### Selection of a crystal with a target band gap from crystals that contain fluorine

Calculations with HSE06@PBE in GPAW were performed for one candidate at a time, in order to identify among 14 crystals that contain fluorine one whose band gap is 8.67 eV, within 0.20 eV. The geometries were taken from an earlier relaxation with r2SCAN. Each candidate's mean atomic mass, known beforehand, is shown below.

```
candidate    structure  mean atomic mass (u)
Cs2InAgClF5       I4mm                  61.9
BaSrF4          P4/nmm                  50.2
YAl3F12          Im-3m                  24.9
KBaGeO3F         P-6m2                  45.2
Rb2SiF6          Fm-3m                  34.8
NaF          rock salt                  21.0
LuYCl2F4        I4/mmm                  51.3
K2SiF6           Fm-3m                  24.5
ZnF2              Pbcn                  34.5
NaMgF3            Pnma                  20.9
Cs2PO3F           Pnma                  52.0
CsBiF6             R-3                  57.0
K2HfF6           Fm-3m                  41.2
CsF          rock salt                  76.0
```

For crystals that contain fluorine, earlier results indicate that the band gap is mostly smaller where the mean atomic mass is higher. This was taken into account when the candidates were chosen.

For Cs2InAgClF5, the first candidate, the calculation gave 3.71 eV. As the value fell short of the target, NaF, whose mean atomic mass is lower at 21.0 u, was calculated next and gave 8.74 eV. With 8.74 eV, NaF lies within the tolerance of the target. The search required two runs.